**Choosing the biaxial strain in the (0001) plane that gives Mg2Cd3Te5 (R3m) a wanted volume per atom**

The question is at which biaxial strain in the (0001) plane the volume per atom of Mg2Cd3Te5 (R3m) reaches 35.28 Å³, within 0.05 Å³. Calculations with r2SCAN in VASP answer it. The only settings that can be computed are 0, +0.8, +1.6 and +2.4 %.

The first run is at 0 %. It gives 34.64 Å³. The current value is too low. From physics, stretching a crystal usually gives it more volume. The search therefore moves to +0.8 %. This run gives 34.97 Å³. Drawing a straight line through the last two results gives about +1.55 % for the target. The nearest setting available is +1.6 %. It yields 35.30 Å³. This value is close enough to 35.28 Å³. The search ends after three runs.

All runs from this section appear in the table below. They are given in the order in which they were made.

| strain (%) | volume per atom (Å³) |
|---|---|
| 0 | 34.64 |
| 0.8 | 34.97 |
| 1.6 | 35.30 |